What we want is the biaxial strain in the (001) plane at which TaNb4N5 (Cm) has an in-plane stress of 8.2 GPa, give or take 2.0 GPa. To find it, we run PET-MAD-S 1.6 calculations in UPET 0.3.1. The runs available to us cover -3, -1.5, +1.5 and +3 %, and nothing in between.

The first run, at +3 %, gives 17.3 GPa.

So far the result is too high. We know that more stretching needs more tensile stress. That points us to +1.5 %, which comes out at 8.8 GPa.

That is within the tolerance, so we stop.